# Screening of crystals that contain bromine for a chosen Young's modulus

Calculations with PET-MAD-S 1.6 (UPET 0.3.1) were run on one candidate after the other to find which of 14 crystals that contain bromine has a Young's modulus of 44 GPa, with a tolerance of 4 GPa. The mean nearest-neighbour distance of each candidate, known from earlier calculations, is listed in the following table.

```
candidate,structure,mean nearest-neighbour distance (Å)
Rb12IBr10Cl,C2/m,3.542
AlCuBrN,I2_12_12_1,2.019
Na3LiAgBr2Cl3,Imm2,2.771
Sn2BrNF4,Pmmm,2.141
Cs4Au4I3Br9,Amm2,2.805
Cs2AgAsBr6,P4/mmm,2.887
NaLiBrCl,R3m,2.710
Cu3I2Br,Cm,2.515
CsBr,P6_3/mmc,3.580
Sc2PBrCl2,P4/mmm,2.558
LiPbBr3,cubic perovskite,3.191
Rb2CdPbBr6,P4/mmm,3.004
LiBiBr6,R-3,2.718
In2BrF,P4/mmm,3.099
```

The choice of candidates was guided by earlier results for crystals that contain bromine, in which those with a larger mean nearest-neighbour distance mostly show a lower Young's modulus.

Calculation starts with Na3LiAgBr2Cl3, which gives 37 GPa. Since the value is below the target, the next choice is NaLiBrCl, whose mean nearest-neighbour distance is smaller at 2.710 Å. The result is 39 GPa. Since the value falls short, a candidate with a smaller mean nearest-neighbour distance comes next. That is Sc2PBrCl2 (2.558 Å), which gives 101 GPa. No crystal meeting the criterion was found. Taken together, the computed results and the search rule place the required mean nearest-neighbour distance between 2.558 Å and 2.710 Å, and none of the candidates not yet computed lies in this window. The nearest value obtained was 39 GPa, for NaLiBrCl.